My aim was to find a crystal among 12 sodium-doped crystals that contain oxygen with a maximum gap near the Fermi level of 1.90 eV, allowing a deviation of 0.07 eV. Each candidate was calculated separately with PBEsol in the unnamed plane-wave code. The table below lists the change in volume per atom of each candidate, taken from earlier calculations.

```
candidate  crystal structure                      defect  change in volume (%)
SrTiO3                I4/mcm  Na-doped, cell of 40 atoms                  −0.1
MgO2                    Pa-3  Na-doped, cell of 48 atoms                   1.6
InGaZnO4                 R3m  Na-doped, cell of 49 atoms                   0.2
Li2ScInO4              I-4m2  Na-doped, cell of 32 atoms                   1.8
LiTaO3                   R3c  Na-doped, cell of 40 atoms                   2.1
CaGa2O4               spinel  Na-doped, cell of 28 atoms                  −0.5
AgMo2BiO8                I-4  Na-doped, cell of 48 atoms                  −0.1
SrCaTi2O6              I-42m  Na-doped, cell of 40 atoms                   0.4
CaO2                    C2/c  Na-doped, cell of 54 atoms                   0.2
KNbO3                   Amm2  Na-doped, cell of 30 atoms                  −0.6
LiO                 P6_3/mmc  Na-doped, cell of 72 atoms                   1.7
SiO2                  P3_221  Na-doped, cell of 27 atoms                   6.9
```

Among sodium-doped crystals that contain oxygen, a larger change in volume per atom mostly goes with a larger maximum gap near the Fermi level, according to earlier results. This helped me decide which candidate to try. The search started with Na-doped CaO2, whose maximum gap near the Fermi level turned out to be 3.03 eV. Because the result was too high, I looked for a smaller change in volume per atom and chose Na-doped KNbO3 at −0.6 %. I got 1.97 eV. I took this crystal as the answer, having made two runs.